Using VASP 6.6.1 with PBEsol, we look for the pressure at which the Fermi velocity of In2TeS (R-3m) comes to 7.654 ×10⁵ m/s, to within 0.030 ×10⁵ m/s. Sampling is restricted to 0, 1, 2 and 4 GPa, with nothing in between.

At 0 GPa, the first run gives 7.486 ×10⁵ m/s. With the first run at a limit of the range and its value too low, the remaining choices all lie on one side. The run at 2 GPa yields 7.772 ×10⁵ m/s.

A straight line through the last two runs reaches the target at about 1.2 GPa. The nearest available setting, 1 GPa, gives 7.636 ×10⁵ m/s. The target of 7.654 ×10⁵ m/s is met within the tolerance, and the search is complete after three runs.